From 11 crystals that contain tellurium, a crystal with an elastic constant C12 of 48 GPa, within 1 GPa, is to be found. Candidates are calculated singly with PBEsol+D3 in SIESTA. For each candidate, the formation energy from previous calculations is shown in the table below.

```
candidate   structure  formation energy (eV/atom)
Cd4TeS3          P3m1                     -0.5881
In2TeSe        P6_3mc                     -0.3792
P2Te2Se          R-3m                      0.0501
Mg2HgTe2Se      I-4m2                     -0.6726
Cd4TeSe3        P-43m                     -0.4535
Ga2TeSe           R3m                     -0.4241
Zn3Te2S         I-4m2                     -0.4028
Zn4TeSe3        P-43m                     -0.4567
Mg3Te2S         I-4m2                     -1.0205
As2Te2Se         R-3m                     -0.0796
Ga2TeSe          P3m1                     -0.4279
```

Among crystals that contain tellurium, a higher formation energy has mostly been found together with a lower elastic constant C12 in earlier calculations, and the search is guided accordingly.

The search starts with Cd4TeS3, for which 60 GPa is obtained.

Since the value is too high, In2TeSe is calculated next for its higher formation energy of -0.3792 eV/atom. The result is 21 GPa.

A straight line through the last two points meets the target at a formation energy of about -0.5238 eV/atom. The nearest remaining crystal is Zn4TeSe3 (-0.4567 eV/atom), which gives 59 GPa.

A linear estimate from the last two results places the target near a formation energy of -0.4343 eV/atom. The closest remaining candidate, Ga2TeSe (P3m1) at -0.4279 eV/atom, yields 24 GPa.

This is too low, so a crystal with a lower formation energy is taken next: Cd4TeSe3, with -0.4535 eV/atom. It gives 53 GPa.

No crystal meeting the target of 48 GPa was found. The results and the search rule place the required formation energy in the interval from -0.4535 eV/atom to -0.4279 eV/atom, and this interval is not reached by any candidate not yet computed. The result closest to it was that of Cd4TeSe3, with 53 GPa.